This search looked for a crystal among 11 crystals of four elements whose product of resistivity and mean free path was 27.842 ×10⁻¹⁶ Ω m² to within 0.500 ×10⁻¹⁶ Ω m². Each candidate was calculated separately with r2SCAN in the unnamed code.

Values of volume per atom for each candidate, taken from earlier calculations, were as follows.

| candidate | structure | volume per atom (Å³) |
|---|---|---|
| TiAlIrW | F-43m | 14.7 |
| TiNbCN | P4/mmm | 10.4 |
| Al3NiIrRu | P3m1 | 12.8 |
| HfTi2CN2 | P-3m1 | 10.5 |
| WMoSiGe | Pmm2 | 15.3 |
| ZrHf2C2N | P3m1 | 12.4 |
| TiTaWC3 | Imm2 | 10.5 |
| TaMoCN | R3m | 10.8 |
| Sr2NiCuSb2 | P-6m2 | 25.7 |
| TaWMoAs3 | R3 | 16.6 |
| TiTaCN | P4/mmm | 10.3 |

The choice was guided by earlier results for crystals of four elements: in most of them, a larger volume per atom came with a larger product of resistivity and mean free path.

HfTi2CN2 was calculated first and gave 9.901 ×10⁻¹⁶ Ω m². The result was below the target, so the next candidate had a larger volume per atom. This was Sr2NiCuSb2 (25.7 Å³), which gave 27.885 ×10⁻¹⁶ Ω m². This crystal was within the tolerance of the target, and the search ended after two runs.